The aim is to find, among 8 crystals that contain platinum, one with a shear modulus of 25.69 GPa (tolerance 2.00 GPa). Each candidate is calculated in turn with SevenNet-0 in SevenNet 0.13.0. Below are the formation energies of the candidates, as found in earlier calculations.

| candidate | formation energy (eV/atom) |
|---|---|
| MnFeCo2Pt4 (Pmm2) | -0.15 |
| Co3Pt4Sn4 (P3m1) | -0.20 |
| Fe2NiPt3 (P2/m) | -0.15 |
| Ni2PdPtGe4 (Pm) | -0.40 |
| PtPb2 (P31m) | -0.17 |
| Al2CoPt (P4/mmm) | -0.81 |
| Ni4Pt2Si5Ge (Pm) | -0.46 |
| Fe2Co3Ni2Pt7 (P4mm) | -0.08 |

The choice is guided by earlier results for crystals that contain platinum: where the formation energy is higher, the shear modulus is mostly higher.

The search begins with Ni4Pt2Si5Ge, at 20.90 GPa.

Below the target, hence Ni2PdPtGe4 next, whose formation energy of -0.40 eV/atom is higher. Result: 27.02 GPa.

That is within tolerance. This crystal is the one looked for, and the search ends.